Adjusting biaxial strain in the (0001) plane to obtain a given mean nearest-neighbour distance for Mg2GeSnO6 (R3)

Calculations with MACE-MPA-0, run in MACE, are used to locate the biaxial strain in the (0001) plane at which the mean nearest-neighbour distance of Mg2GeSnO6 (R3) comes to 1.9769 Å, with a tolerance of 0.0009 Å. Calculations are available at -0.5, 0, +0.5 and +1 % and at no other settings.

A first calculation is made at 0 % and returns 1.9797 Å.

So far the result is too high. It is known that stretching a crystal usually moves its atoms apart, and this points the search toward -0.5 %. The value there is 1.9752 Å.

Both -0.5 % and 0 %, adjacent in the list of settings, give results on opposite sides of the target of 1.9769 Å, and neither is close enough. The nearer is -0.5 %, with 1.9752 Å. Interpolating linearly between them gives about -0.31 %.